## Biaxial strain in its plane required for a target ionisation energy in HfPt3Se8 (single layer)

For HfPt3Se8 (single layer), the biaxial strain in its plane giving an ionisation energy of 5.470 eV, within 0.010 eV, is located through PBEsol calculations in GPAW. Permitted settings for the runs are 0, +0.8, +1.6 and +2.4 %. Intermediate values are not available.

At 0 %, the result is 5.240 eV.

The opening run at the end of the available range fell short of the target. With one side excluded, +1.6 % is tried next. It gives 5.398 eV.

A straight line through the last two runs reaches the target near +2.33 %. The nearest available setting, +2.4 %, gives 5.470 eV.

That meets the target within the tolerance. The search stops here after three runs.